Among 9 crystals of the CsCl type, I wanted one with an elastic constant C44 of 59 GPa, to within 5 GPa. The elastic constant C44 was calculated with AM05 in SIESTA for one candidate at a time. For each candidate, the formation energy from earlier calculations is as follows.

| candidate | formation energy (eV/atom) |
|---|---|
| YAu | −0.840 |
| HfCu | −0.082 |
| FeCo | −0.023 |
| HfAu | −0.442 |
| NaZn | 0.334 |
| AlCo | −0.635 |
| NaAg | 0.142 |
| LuAu | −0.854 |
| NaCd | 0.018 |

I chose the next candidate using a trend from earlier results for crystals of the CsCl type: where the formation energy is higher, the elastic constant C44 is mostly lower.

I began with AlCo and got 155 GPa. Above the target, so I went to a higher formation energy. NaAg (0.142 eV/atom) gives 24 GPa. From a linear estimate over the last two runs, the formation energy should be about −0.066 eV/atom. The closest remaining candidate is HfCu at −0.082 eV/atom, which gives 57 GPa. This crystal is the match, and the search is finished after three runs.